Tuning the volume per atom of TiO2 (P4_2/mnm) by changing the strain along [001] under uniaxial stress

Our goal was a volume per atom of 10.75 Å³, within 0.01 Å³, for TiO2 (P4_2/mnm). The question was which strain along [001] under uniaxial stress gave this, and we found out by calculation with PBE in VASP. We could only run calculations at -1.2, 0, +1.2 and +2.4 %, so we limited the search to these settings.

We started at 0 % and got 10.68 Å³.

We were too low at this stage. Since stretching a crystal usually gives it more volume, we moved to +1.2 %, on the side that should correct this. That run gave 10.72 Å³.

A linear estimate from the last two runs put the target near +2.1 %. We used +2.4 %, the closest setting we could take, and obtained 10.76 Å³.

This was within the tolerance, so the search stopped here.